## Looking among crystals with the wurtzite structure for a set band gap

One at a time, 10 crystals with the wurtzite structure are calculated with B3LYP in PySCF until one has a band gap of 1.4 eV, within 0.1 eV. Crystal structures were relaxed with PBEsol before these calculations. The table lists the mean atomic mass of each candidate, which is already known.

```
candidate  mean atomic mass (u)
InP                        72.9
GaP                        50.3
GaN                        41.9
CuCl                       49.5
SiGe                       50.4
SiSn                       73.4
ZnTe                       96.5
AlN                        20.5
GaAs                       72.3
GaSb                       95.7
```

In earlier results for crystals with the wurtzite structure, the band gap was mostly smaller where the mean atomic mass was higher. This rule, limited to crystals with the wurtzite structure, informs the selection.

The search starts with SiGe, whose band gap comes out at 1.7 eV. Since the value is too high, GaAs is chosen for its higher mean atomic mass of 72.3 u. Its result is 1.5 eV. That result meets the target of 1.4 eV, and the search stops after two runs.